The question here concerns LiNbO3 (R3c): what strain along [11-20] under uniaxial stress brings its band gap to 3.513 eV, give or take 0.005 eV? Calculations with PBE, carried out in VASP 6.6.1, provide the answer. In answering it, we can draw only on calculations at 0, +0.8, +1.6 and +2.4 %, the settings at which runs are possible.

The search opens with a run at +0.8 %, and the result is 3.500 eV. This is too low, and a single run does not tell us which way to move, so a second run is made at +1.6 %. It gives 3.455 eV. Turning back to the other side follows from the last step having gone the wrong way. At 0 % the result is 3.513 eV. This meets the target of 3.513 eV within the tolerance, and so the search is finished.